The task is to find, among 13 films with (110) faces, a crystal with a surface energy of 1.16 J/m², to within 0.07 J/m², calculating one candidate at a time with PET-MAD-S 1.6 in UPET 0.3.1. Earlier calculations provide the mean nearest-neighbour distance for all of the candidates, collected in this table:

| candidate | crystal structure | film | mean nearest-neighbour distance (Å) |
|---|---|---|---|
| MgCuBi(110) | half-Heusler | 4.5 Å | 2.5861 |
| BeSe(110) | zinc blende | 5.4 Å | 2.1733 |
| In2Se3(110) | Imm2 | 7.7 Å | 2.5251 |
| TiTaNbC3(110) | I4mm | 4.4 Å | 2.1484 |
| CsF(110) | rock salt | 12.8 Å | 2.8793 |
| AlGaAu(110) | half-Heusler | 6.4 Å | 2.5989 |
| AlSb(110) | zinc blende | 8.7 Å | 2.6554 |
| AuSn(110) | CsCl type | 7.4 Å | 2.9712 |
| BAs(110) | zinc blende | 15.3 Å | 2.0479 |
| MoSi2(110) | I4/mmm | 9.0 Å | 2.5306 |
| ScInN2(110) | P4/mmm | 11.4 Å | 2.2462 |
| AlRe2B2(110) | Cmmm | 11.7 Å | 2.0831 |
| TiNbCN(110) | P4/mmm | 6.5 Å | 2.1196 |

We lean on earlier results for films with (110) faces here, which show that those with a larger mean nearest-neighbour distance mostly have a lower surface energy.

The first calculation is for AlRe2B2(110), and the result is 2.89 J/m².

The value lies above the target. A crystal with a larger mean nearest-neighbour distance should help, so AlSb(110) (2.6554 Å) is next, giving 0.66 J/m².

A straight line through the last two results puts the target at a mean nearest-neighbour distance of about 2.5271 Å. Among the candidates left, In2Se3(110) comes nearest with 2.5251 Å, and it gives 0.39 J/m².

That went the wrong way: In2Se3(110) takes us further from the target, which shows the mean nearest-neighbour distance alone doesn't decide it. We keep going. We're below the target, so we pick ScInN2(110), whose mean nearest-neighbour distance of 2.2462 Å is smaller. That gives 1.13 J/m².

That matches the target of 1.16 J/m², so this is the crystal the search was after.